The aim is to find the biaxial strain in the (010) plane at which the density of GaInSbP (Pmm2) reaches 5.188 g/cm³, within 0.010 g/cm³. This is determined with PBEsol calculations in VASP 6.6.1. Runs are available at -1.6, -0.8, 0, +0.8 and +1.6 % and at no intermediate or further settings.

The first run, at -0.8 %, gives 5.274 g/cm³.

The result so far is too high. Since stretching a crystal usually lowers its density, the next run used 0 %, which gave 5.217 g/cm³.

Since the value moved toward the target but did not reach it, the next run is at +1.6 %, further in the same direction. It gives 5.102 g/cm³.

Since the target is between the values at 0 % and +1.6 %, +0.8 % is chosen next. The result is 5.160 g/cm³.

Since 0 % and +0.8 % are neighbours and their results bracket 5.188 g/cm³ without either falling within the tolerance, no setting satisfies the search. The nearest result, 5.160 g/cm³, belongs to +0.8 %. By linear interpolation the target would be reached at about +0.41 %.

The table below records each of the runs described above in the sequence in which they were carried out.

| strain (%) | density (g/cm³) |
|---|---|
| -0.8 | 5.274 |
| 0 | 5.217 |
| 1.6 | 5.102 |
| 0.8 | 5.160 |